Tuning the electron affinity of La2O3 (P-3m1) by thickness of a film with (11-20) faces

We determine the thickness of a film with (11-20) faces for which the electron affinity of La2O3 (P-3m1) comes to 1.062 eV, within 0.006 eV, by a sequence of calculations with HSE06@PBE in GPAW. Structural relaxation preceded the calculations and was carried out with PBEsol. At settings other than 3.9, 5.9, 7.8 and 9.8 Å, no runs could be done.

Starting at 5.9 Å, one obtains 1.046 eV.

This value is too low. Since a single run does not indicate in which direction to proceed, a second run is made at 3.9 Å. It gives 1.065 eV.

This result is close enough to the target of 1.062 eV, so the search stops here, after two runs in total.